We look for the pressure that brings the maximum zone-centre phonon frequency without LO shift of NbNiSi (half-Heusler) to 327.5 cm⁻¹ (tolerance 0.9 cm⁻¹), calculating with LDA in Quantum ESPRESSO. Keep in mind that runs are restricted to 0, 1.5, 3, 4.5 and 6 GPa.

We start at 0 GPa and get 314.0 cm⁻¹. We started at the end of the range, and the result came out too low. That leaves settings on one side only. Next is 3 GPa, which gives 323.0 cm⁻¹. The last two runs, joined by a straight line, point to about 4.5 GPa. So the next run is at 4.5 GPa, the nearest setting available, and it gives 327.2 cm⁻¹. That matches 327.5 cm⁻¹ within the tolerance, so no more runs are needed.